## Searching among crystals that contain germanium for a given band gap

Our task is to find, among 10 crystals that contain germanium, a crystal whose band gap equals 3.27 eV within 0.20 eV. Calculations with LAK in VASP are carried out for one candidate at a time. Before these calculations, the structures were relaxed with a different method, PBEsol.

Each candidate's mean atomic mass is known already, and the table below lists it.

| candidate | structure | mean atomic mass (u) |
|---|---|---|
| TiWSi2Ge2 | C2 | 72.19 |
| SiGe2 | P3m1 | 57.78 |
| PdGe | Pnma | 89.53 |
| ZrGeO4 | I4_1/a | 37.98 |
| Ge2SnS3 | P3m1 | 60.02 |
| GeBi2Te2Se2 | I-4m2 | 129.10 |
| Mg2GeSnO6 | R3 | 33.59 |
| SiGeSn2O8 | P-4m2 | 38.84 |
| TiGeO4 | P-6m2 | 30.75 |
| HfSi5Ge5C | Cm | 57.84 |

Among crystals that contain germanium, a higher mean atomic mass has mostly gone together with a smaller band gap in earlier results. We use this tendency to choose among the candidates. For Ge2SnS3, the first candidate, the band gap is found to be 0.24 eV. The result falls short of the target. We therefore turn to TiGeO4, whose mean atomic mass is lower at 30.75 u, and obtain 4.65 eV. A linear estimate from the last two results places the target near a mean atomic mass of 39.91 u. The closest remaining candidate is SiGeSn2O8, with 38.84 u. It yields 3.33 eV. The value is within the tolerance of the target, and this crystal is the one sought.